### Matching a target formation energy within crystals of space group P6_3mc

We search among 12 crystals of space group P6_3mc for a crystal with a formation energy of −0.92 eV/atom, within 0.03 eV/atom. We calculate the formation energy for one candidate at a time with PBE+D3(BJ) in CP2K. We list the volume per atom of all candidates, taken from earlier calculations, in the table below.

| candidate | volume per atom (Å³) |
|---|---|
| BiTeCl | 32.38 |
| AlGa2N3 | 11.25 |
| AlGa2P3 | 20.34 |
| AlGa2Sb3 | 29.23 |
| GaInTe2 | 33.03 |
| MgZn2O3 | 12.17 |
| GaS | 21.51 |
| SnS2 | 22.50 |
| ZnS | 19.56 |
| AlGa2Bi3 | 32.57 |
| AlGa2As3 | 23.02 |
| ZnHgS2 | 22.65 |

For crystals of space group P6_3mc, a larger volume per atom mostly goes with a higher formation energy in earlier results. We use this trend to choose the next candidate.

We start with AlGa2Sb3 and obtain a formation energy of −0.10 eV/atom.

This is too high, so we turn to a crystal with a smaller volume per atom: AlGa2P3, with a volume per atom of 20.34 Å³, gives −0.50 eV/atom.

Since the result is too high, the next candidate has a smaller volume per atom. MgZn2O3 (12.17 Å³) gives −1.83 eV/atom.

From a straight line through the two most recent results, the target corresponds to a volume per atom of about 17.76 Å³. The closest remaining crystal is ZnS (19.56 Å³), with a result of −0.91 eV/atom.

This makes it the crystal sought, and the search stops here.